At which biaxial strain in the (100) plane does the density of NaHO (Cmcm) come to 1.971 g/cm³, within 0.007 g/cm³? To answer this, PBE calculations are run in the unnamed plane-wave code at several settings. No run can be made at settings other than -3.6, -2.4, -1.2 and 0 %.

Starting at 0 %, the calculation returns 1.947 g/cm³.
The next setting follows from the fact that stretching a crystal usually lowers its density. Since the value so far is too low, the run is made at -1.2 %, and the result is 1.984 g/cm³.
Since -1.2 % and 0 % are neighbours among the available settings and their results bracket 1.971 g/cm³ without either being within the tolerance, no setting satisfies the search. The best available is -1.2 %, at 1.984 g/cm³. Linear interpolation gives about -0.8 % for the target.